The question here is at which biaxial strain in the (100) plane the mean nearest-neighbour distance of Mo4Se3S5 (Cm) reaches 2.414 Å, within 0.001 Å. We answer it with PBE+D3(BJ) calculations in VASP. For this question the available settings are -3.6, -2.4, -1.2 and 0 %. Intermediate values cannot be run.

A first run at 0 % yields 2.429 Å.

The result so far is too high, and stretching a crystal usually moves its atoms apart. On that basis the search continues with -1.2 %, which returns 2.421 Å.

A linear estimate from the last two runs puts the target near -2.2 %. We run at -2.4 %, the closest setting available, and get 2.414 Å.

That is close enough to the target of 2.414 Å, and the search stops after three runs.